Screening crystals that contain aluminium for a chosen maximum zone-centre phonon frequency without LO shift

I look among 12 crystals that contain aluminium for one with a maximum zone-centre phonon frequency without LO shift of 396.42 cm⁻¹, to within 10.00 cm⁻¹. Each candidate is calculated in turn with WC in GPAW 26.7.0. The bulk modulus of every candidate is known from earlier calculations. I list them here.

```
candidate	structure	bulk modulus (GPa)
AlB2AsP2	I-4m2	124.23
Al2SbAs	P-4m2	62.36
AlP	wurtzite	87.24
GaAlSb2	P-4m2	53.81
AlP	zinc blende	87.36
Al3AsP2	I-4m2	82.22
Al3P2N	P3m1	102.90
LaAlGa	P-6m2	68.54
Al3AsP2	P3m1	82.16
Al3As2P	P3m1	77.23
Al4As3P	Amm2	76.13
AlGaB2As4	P-42m	96.56
```

Earlier results for crystals that contain aluminium show that those with a higher bulk modulus mostly have a higher maximum zone-centre phonon frequency without LO shift. I use this to choose the next candidate.

First candidate: LaAlGa. Its maximum zone-centre phonon frequency without LO shift comes out as 329.72 cm⁻¹. Since the value is too low, I pick Al3As2P, whose bulk modulus is higher at 77.23 GPa. Result: 426.37 cm⁻¹. A straight line through the last two results puts the target at a bulk modulus of about 74.54 GPa. Of the candidates left, Al4As3P is nearest (76.13 GPa), and it gives 400.34 cm⁻¹. This is the crystal I was looking for, and the search ends after three runs.